## Worked exercise: setting the mean nearest-neighbour distance of SnPbTeS (Pmm2) through the biaxial strain in the (001) plane

Task: find the biaxial strain in the (001) plane that gave SnPbTeS (Pmm2) a mean nearest-neighbour distance of 2.9682 Å, to within 0.0050 Å. The calculations were done with PBE in VASP 6.6.1. The available settings were -3, -1.5, 0, +1.5 and +3 %, and no calculations were made between or beyond them.

Starting at 0 %, we found 2.9439 Å. Given a value that was too low, and given that stretching a crystal usually moves its atoms apart, the search moved to +1.5 %. The calculation returned 2.9677 Å. This fell within the tolerance, so the search was complete after two runs.